# Setting the density of TaMoTe4 (P-6m2) by adjusting the biaxial strain in the (0001) plane

Here I determine the biaxial strain in the (0001) plane at which TaMoTe4 (P-6m2) reaches a density of 8.65 g/cm³, within 0.03 g/cm³, by calculation with rev-vdW-DF2 in VASP. I can only carry out calculations at -2.4, -1.2, 0, +1.2 and +2.4 % and at no other setting.

At 0 % I obtain 8.36 g/cm³.

So far the value is too low. From physics, stretching a crystal usually lowers its density. I therefore continue with −2.4 %, and the result is 8.65 g/cm³. This satisfies the tolerance, so no further run is needed.